## Finding the biaxial strain in the (0001) plane that sets the maximum zone-centre phonon frequency without LO shift of WSe2 (P6_3/mmc)

We ask at which biaxial strain in the (0001) plane the maximum zone-centre phonon frequency without LO shift of WSe2 (P6_3/mmc) reaches 314 cm⁻¹, within 1 cm⁻¹. GFN1-xTB calculations in tblite 0.8.0 answer this. Calculations are available only at -2, -1, 0, +1 and +2 %.

Run one uses 0 % and gives 311 cm⁻¹. This is too low. One run does not show which way to go. A second run at +1 % gives 307 cm⁻¹. A linear estimate from the last two runs gives about -0.8 %. We run at -1 %, the closest setting, and obtain 314 cm⁻¹. It matches the target of 314 cm⁻¹ within the tolerance. No further runs are needed.

A full list of the runs, in order, is given below.

<table>
<tr><th>strain (%)</th><th>max. phonon at Γ, no LO shift (cm⁻¹)</th></tr>
<tr><td>0</td><td>311</td></tr>
<tr><td>1</td><td>307</td></tr>
<tr><td>-1</td><td>314</td></tr>
</table>